Finding the biaxial strain in the (001) plane that gives Sc3InN4 (C2/c) its wanted volume per atom

This search targets a volume per atom of 11.664 Å³, within 0.050 Å³, for Sc3InN4 (C2/c). The variable is the biaxial strain in the (001) plane, and PBEsol calculations in VASP supply each value. We restrict the runs to -1.5, 0, +1.5 and +3 %, and no intermediate settings are computed.

A first run at 0 % returns 11.544 Å³. The value so far is too low. Since stretching a crystal usually gives it more volume, the search moves to +3 %, which gives 12.069 Å³.

The target lies between the results at 0 % and +3 %, so the next run is at +1.5 %, between them. It gives 11.806 Å³. The search ends without a match. Settings 0 % and +1.5 % bracket the target of 11.664 Å³, yet both miss it by more than the tolerance. The nearer result belongs to 0 %, at 11.544 Å³, and a straight line through the two results crosses the target at about +0.7 %.